## Search for a target maximum zone-centre phonon frequency without LO shift among crystals of space group Amm2

Which of 14 crystals of space group Amm2 has a maximum zone-centre phonon frequency without LO shift of 663 cm⁻¹, within 20 cm⁻¹? To answer this, the maximum zone-centre phonon frequency without LO shift is calculated for one candidate at a time with PET-OMat-S in UPET.

Known from earlier calculations, the mean nearest-neighbour distance of the candidates is as follows.

```
candidate   mean nearest-neighbour distance (Å)
Ti2Co3Mo3                                2.5366
ZrCoSi4                                  2.4669
Fe3CoCuPd                                2.5194
Al8As5P3                                 2.4232
Fe6CoPd                                  2.4798
AuBiS2                                   2.6954
Nb2Si2Ge3C                               2.1902
Hf2MnAl2Mo                               2.6889
Co5Pd                                    2.4691
La2PdSi6                                 2.5387
MnCrC2                                   1.7717
TiAl2CoPt2                               2.6002
AlB3P4                                   2.0299
TaW2MoC4                                 2.2142
```

Previous results show a trend within crystals of space group Amm2: a larger mean nearest-neighbour distance mostly goes with a lower maximum zone-centre phonon frequency without LO shift. The search uses this to choose.

The search starts with Nb2Si2Ge3C, whose maximum zone-centre phonon frequency without LO shift is found to be 745 cm⁻¹.

Because the last result is too high, TaW2MoC4 is chosen next for its larger mean nearest-neighbour distance, 2.2142 Å. It yields 655 cm⁻¹.

In total two runs were needed to find the crystal that was looked for.